# Searching crystals of space group R3m for a target elastic constant C11

Among 11 crystals of space group R3m, we seek one whose elastic constant C11 is 133 GPa within 10 GPa, calculating candidates one by one with PET-MAD-S 1.6 in UPET 0.3.1. Values of the mean nearest-neighbour distance, known from earlier calculations, are given for each candidate in the table below.

```
candidate   mean nearest-neighbour distance (Å)
TaSiC2                                    1.952
BeCd4Te5                                  2.715
Al4AsP2N                                  2.206
In5Sb3P2                                  2.663
Ga2AsP                                    2.385
MgPbAsP                                   2.594
Hf2Mo2C3N                                 2.206
Al3GaInP5                                 2.381
TaWCN                                     2.152
Zn4Te3Se                                  2.572
Al3B2As3P2                                2.197
```

Earlier results for crystals of space group R3m show that those with a larger mean nearest-neighbour distance mostly have a lower elastic constant C11, and this guides the choice of candidates.

MgPbAsP comes first and gives 79 GPa.

With the result below the target, the search moves to a smaller mean nearest-neighbour distance and takes Zn4Te3Se (2.572 Å), which gives 88 GPa.

The value is too low, which points to a smaller mean nearest-neighbour distance. The next candidate, Ga2AsP at 2.385 Å, gives 137 GPa.

This is the crystal that matches 133 GPa, found after three runs.